The aim of this part is to find the pressure at which the lattice parameter a of LaSc2AlO6 (R3) reaches 5.4222 Å, to within 0.0050 Å, using PBE calculations in Quantum ESPRESSO. Only the settings 0, 3, 6, 9 and 12 GPa were available for the runs.

I started with a run at 9 GPa, which gives 5.3432 Å. It is known that pressure usually shortens the lattice parameters. As the current value was too low, this pointed towards 3 GPa, and that run returned 5.3947 Å. According to a straight line through the last two points, the target lies at about -0.2 GPa. The nearest setting that can be used is 0 GPa, which gives 5.4234 Å. Since this result lies within the tolerance, the search was complete after three runs.